## Matching a required formation energy within crystals of space group P2/m

The search covers 11 crystals of space group P2/m. Target: a formation energy of -0.896 eV/atom, tolerance 0.030 eV/atom. Each candidate is calculated separately with r2SCAN+D3(BJ) in the unnamed code. Volume per atom for each candidate, from earlier calculations:

| candidate | volume per atom (Å³) |
|---|---|
| Bi4Te4SeS | 32.40 |
| BiSbTe3 | 33.92 |
| ZrTaSn2Se8 | 25.69 |
| PtSnSe2S2 | 22.57 |
| AsPTe3 | 27.11 |
| HfTiSe2S2 | 22.15 |
| Sb4Te3S3 | 28.48 |
| Sb4Se3S3 | 26.14 |
| HfPtSe4 | 23.43 |
| TaPtS4 | 19.89 |
| As4Te4SeS | 26.01 |

The choice of candidate follows a trend seen in earlier results for crystals of space group P2/m. There, a larger volume per atom mostly comes with a higher formation energy.

Candidate 1: ZrTaSn2Se8. Result: -0.803 eV/atom. Since the value exceeds the target, HfPtSe4 is chosen next for its smaller volume per atom of 23.43 Å³. Result: -0.908 eV/atom. This crystal meets the target of -0.896 eV/atom within tolerance. The search ends after two runs.